This search covers 15 crystals that contain cadmium. The goal is a formation energy of -0.7556 eV/atom, within 0.0800 eV/atom. Candidates are calculated one at a time with MACE-MPA-0 in MACE.

Previous calculations provide the volume per atom for all candidates. They are listed in the following table.

| candidate | structure | volume per atom (Å³) |
|---|---|---|
| MgCd3O4 | P-43m | 15.655 |
| Ca3Li3CdPb | R-3m | 28.023 |
| Zn3CdSe4 | R3m | 25.239 |
| Lu2CdS4 | spinel | 24.679 |
| HfTiCd2O6 | R3 | 13.167 |
| Cd4SnS5 | R-3m | 21.634 |
| Cs2CdSe2O6 | R-3m | 19.849 |
| Zn4Cd3CuO8 | Cm | 13.859 |
| ZnCd7S8 | Cm | 25.473 |
| ZnBeCdS3 | P3m1 | 20.092 |
| CdPbTe2 | P3m1 | 42.491 |
| Li2CdSiO4 | C2/m | 10.105 |
| MgCdSn2O6 | R3 | 12.509 |
| La2CdGeO6 | P4/mmm | 13.410 |
| CdPbTe2 | R-3m | 31.876 |

Among crystals that contain cadmium, a larger volume per atom mostly goes with a higher formation energy. This is known from earlier results. It guides the choice of candidates.

The first calculation is for ZnCd7S8. It gives -0.6602 eV/atom. The result is above the target. The next candidate should have a smaller volume per atom. We take Lu2CdS4, whose volume per atom is 24.679 Å³. It gives -1.6879 eV/atom. The result is below the target. The next candidate should have a larger volume per atom. We take Zn3CdSe4, whose volume per atom is 25.239 Å³. It gives -0.6860 eV/atom. The tolerance is met. We have found the crystal we were looking for.